Setting the pressure to hit a target density for CrFeCoSi (F-43m)

The question was which pressure brings the density of CrFeCoSi (F-43m) to 7.36 g/cm³, give or take 0.03 g/cm³. I answered it with MACE-MPA-0 runs in MACE. We can only run it at 0, 5, 10 and 20 GPa.

I began with a run at 20 GPa. It came out at 7.96 g/cm³. So far the value is too high. Since pressure raises the density, the next setting should be 5 GPa. It gives 7.55 g/cm³. Drawing a straight line through the last two points gives about -2.0 GPa. The closest I could run was 0 GPa, which gave 7.36 g/cm³. So 0 GPa does it, with 7.36 g/cm³. In total I needed three runs.